**Mg4CdTeS4 (R3m): setting the in-plane stress by biaxial strain in the (0001) plane**

The question is which biaxial strain in the (0001) plane brings the in-plane stress of Mg4CdTeS4 (R3m) to −0.9 GPa, within 0.2 GPa. Calculations with PBE in VASP 6.6.1 answer it. The available settings are -2, -1, +1 and +2 %. No others can be run.

Run one is at +2 %. It gives 1.7 GPa.

The value so far is too high. It is known that more stretching needs more tensile stress. This points to −1 %. The run there gave −0.9 GPa. The value falls inside the tolerance. The search took two runs in all.